**Biaxial strain in the (001) plane as a means of setting the mean nearest-neighbour distance of Sr2TiRuO6 (P4/mmm)**

At which biaxial strain in the (001) plane does the mean nearest-neighbour distance of Sr2TiRuO6 (P4/mmm) reach 2.139 Å, within 0.001 Å? Calculations with SevenNet-l3i5 in SevenNet 0.13.0 are used to answer this. Calculations are available at -0.5, 0, +0.5 and +1 % and at no other settings.

The search opens with a run at 0 %, which gives 2.132 Å.

With the current result too low, the next step follows from the fact that stretching a crystal usually moves its atoms apart. That step is +1 %, and its value is 2.139 Å.

Here the result agrees with the target of 2.139 Å to within the tolerance, and the search closes after two runs.